For MnGaCu2Te4 (I-4), we look for the biaxial strain in the (001) plane that brings the mean nearest-neighbour distance to 2.612 Å, allowing a tolerance of 0.001 Å. Each run is a calculation with PET-OMat-S in UPET. The calculations are limited to a fixed set of settings, namely -1.6, -0.8, 0, +0.8 and +1.6 %, and no values in between are available.

The first calculation is done at 0 %. It gives 2.605 Å. The value so far is too low. Since stretching a crystal usually moves its atoms apart, the next setting should lie on the side this indicates, and so we take +0.8 %, which gives 2.608 Å. Treating the last two runs as lying on a straight line, the target falls at about +1.87 %. At +1.6 %, the nearest available setting, we find 2.612 Å. That lies within the tolerance of the target, so the search ends here.